Search among crystals of space group R3m for a target Debye temperature

A Debye temperature of 179.9 K, within 20.0 K, is looked for among 10 crystals of space group R3m. Candidates are calculated singly with PET-MAD-S 1.6 in UPET. For reference, volume per atom is listed below for all candidates, taken from calculations made earlier.

\begin{tabular}{lr}
\hline
candidate & volume per atom (Å³) \\
\hline
ZrTi2Nb2N5 & 10.557 \\
Al2GaIn2As5 & 25.057 \\
NaAgBrCl & 23.569 \\
HfNbSiC & 14.689 \\
Al2GaIn2N5 & 12.623 \\
Pb4TeSe3 & 31.830 \\
Si7C3 & 13.433 \\
Ge4Pb7C3 & 26.256 \\
Al2GaIn2P5 & 22.486 \\
Al4Sb3As & 27.847 \\
\hline
\end{tabular}

The candidates were chosen with the help of a trend seen in earlier results for crystals of space group R3m: where the volume per atom is larger, the Debye temperature is mostly lower. Pb4TeSe3 is calculated first, and its Debye temperature comes out as 121.3 K. Too low a value is found, so the search moves to a smaller volume per atom. For Ge4Pb7C3, with 26.256 Å³, 192.7 K is obtained. The search ends with Ge4Pb7C3, where 192.7 K is found, after two runs in all.